# GaS (P6_3/mmc): finding the strain along [11-20] under uniaxial stress that gives the wanted band gap

For GaS (P6_3/mmc), which strain along [11-20] under uniaxial stress gives a band gap of 1.845 eV? A result within 0.020 eV counts. We find out with rSCAN in GPAW. The crystal structures were relaxed beforehand with a different method, r2SCAN+D3(BJ). The calculations can be done at 0, +1, +2 and +3 %. No other settings are available.

First run: at 0 %, we get 1.937 eV. Since the first setting was at the end of the list and gave a value that is too high, the remaining settings all lie on one side. We take +2 %. The result is 1.733 eV. Using a straight line through the last two runs, we expect the target near +0.9 %. The closest setting is +1 %, and it gives 1.836 eV. That is within the tolerance, so the search stops here.